**Tuning the maximum zone-centre phonon frequency without LO shift of Zn2Cd2SeS3 (P3m1) by biaxial strain in the (0001) plane**

At which biaxial strain in the (0001) plane does the maximum zone-centre phonon frequency without LO shift of Zn2Cd2SeS3 (P3m1) come to 326.67 cm⁻¹, to within 1.00 cm⁻¹? Calculations with PBEsol in VASP are used to find out. Runs are limited to -3, -1.5, 0, +1.5 and +3 %.

Run 1 at 0 % gives 331.45 cm⁻¹. The value is too high, and the direction of change is not yet known, so a second run is made at +3 %, giving 322.17 cm⁻¹. A linear estimate from the last two points puts the target near +1.5 %. The run at +1.5 %, the closest available setting, gives 326.46 cm⁻¹. This is within the tolerance, and the search ends.